The aim was to find the pressure for which BN (wurtzite) has a minimum direct gap of 10.12 eV, to a tolerance of 0.01 eV. Calculations were carried out with HSE06@PBE in GPAW. All calculations were carried out on structures relaxed beforehand with PBEsol. Runs are available at 0, 2.5, 5, 7.5 and 10 GPa and at no other settings.

An initial calculation at 0 GPa returned 9.99 eV. The result at the limiting setting was too low, which left a single direction open for the search. The value obtained with 2.5 GPa was 10.03 eV. A straight line through the last two points reaches the target at about 8.1 GPa. The nearest available setting is 7.5 GPa, which gave 10.08 eV. A linear estimate based on the last two runs places the target near 11.5 GPa. We therefore calculated at 10 GPa, the closest available setting, and obtained 10.12 eV. The result is within the tolerance, and no further runs were needed. In total the search took four runs.